**Which of the crystals of space group P3m1 that contain phosphorus has the wanted effective electron mass?**

Among 14 crystals of space group P3m1 that contain phosphorus, we want one whose effective electron mass is 0.18 mₑ, within 0.01 mₑ. The effective electron mass comes from PBEsol calculations in VASP, one crystal at a time. For each candidate, the minimum direct gap is known from earlier work. Here are the values.

| candidate | minimum direct gap (eV) |
|---|---|
| Mg3SbP | 0.71 |
| Al3BAs2P2 | 0.58 |
| Zn2PI | 0.74 |
| LaAlP2 | 0.88 |
| Al4Ga2As5P | 0.99 |
| AlB2As2P | 1.55 |
| Al4AsP3 | 1.93 |
| Ca2PI | 2.11 |
| SrZn2AsP | 0.54 |
| Al2In6AsP7 | 0.94 |
| AlGaTlP3 | 0.51 |
| Ga4As3P | 0.63 |
| Ga2BP3 | 0.88 |
| GaB2As2P | 1.28 |

This rule holds for crystals of space group P3m1 that contain phosphorus in earlier results: if the minimum direct gap is larger, the effective electron mass is mostly larger too. It guides the search.

The first candidate is AlGaTlP3. The calculation gives 0.07 mₑ. The result is too low. Next comes a crystal with a larger minimum direct gap. We take LaAlP2 (0.88 eV) and get 0.18 mₑ. This is the crystal we were looking for.